Tuning the formation energy of BaAl2O4 (P6_322) by share of Al replaced by Ga

Which share of Al replaced by Ga gives BaAl2O4 (P6_322) a formation energy of -3.32 eV/atom within 0.04 eV/atom? Calculations with r2SCAN in the unnamed code answer this. Calculations are available only at 0, 25, 50, 75 and 100 %.

A first calculation at 100 % returns -2.43 eV/atom. Since the first run, at the extreme setting, came out too high, the search can only move in one direction. 50 % comes next and gives -2.87 eV/atom. The direction is right, so the search continues further, to 0 %, and obtains -3.32 eV/atom. The tolerance is met, and the search concludes.